## How the strain along [100] under uniaxial stress sets the minimum direct gap of Al2GaN3 (Immm)

At what strain along [100] under uniaxial stress does the minimum direct gap of Al2GaN3 (Immm) reach 2.680 eV, to within 0.007 eV? Calculations with LDA in CP2K answer the question. The choice is limited, as the calculations can be carried out only at -0.8, 0, +0.8 and +1.6 %.

Starting at 0 %, we obtain 2.731 eV. This is above the target, but one run alone cannot say in which direction to move. A second run at -0.8 % gives 2.772 eV. On a straight line through the last two points, the target falls at about +1.00 %. The closest setting we can use is +0.8 %, and it yields 2.680 eV. The result is within the tolerance, so the search finishes after three runs.